Using the unnamed code at the PBEsol level, I search for the share of Te replaced by S that brings the lattice parameter a of CdTe (zinc blende) to 5.803 Å, with a tolerance of 0.030 Å. For this question I was limited to 0, 25, 50, 75 and 100 %.

A first calculation at 25 % results in 6.322 Å. The value so far exceeds the target. To find the right direction, I make a second run at 50 % and find 6.156 Å. The change was in the right direction yet too small. I move further, to 75 %, and obtain 5.990 Å. The last step went in the right direction but not far enough, so I continue to 100 %. This gives 5.824 Å. This matches the target of 5.803 Å within the tolerance, so I stopped the search after four runs.

All calculations described above appear in the following table, in the order they were made.

\begin{tabular}{lr}
\hline
share replaced (\%) & a (Å) \\
\hline
25 & 6.322 \\
50 & 6.156 \\
75 & 5.990 \\
100 & 5.824 \\
\hline
\end{tabular}